Goal: a density of states near the Fermi level of 0.223 states/eV per atom for Si2GeC (P-4m2), within 0.004 states/eV per atom, by choosing the biaxial strain in the (001) plane. Method: LDA, run in Quantum ESPRESSO 7.5. Only the settings -2, -1, 0, +1 and +2 % are open to us.

The starting point is 0 %. There the value is 0.204 states/eV per atom. Too low so far. We cannot yet tell which way to move. The second run, at +2 %, yields 0.149 states/eV per atom. By a linear estimate, the target lies at about -0.7 %. The nearest setting available is -1 %, which yields 0.222 states/eV per atom. The target was 0.223 states/eV per atom. This result lies within the tolerance, so we stop after three runs.

The table lists every run described above, in the order in which it was made.

| strain (%) | DOS within 0.2 eV of the Fermi level (states/eV per atom) |
|---|---|
| 0 | 0.204 |
| 2 | 0.149 |
| -1 | 0.222 |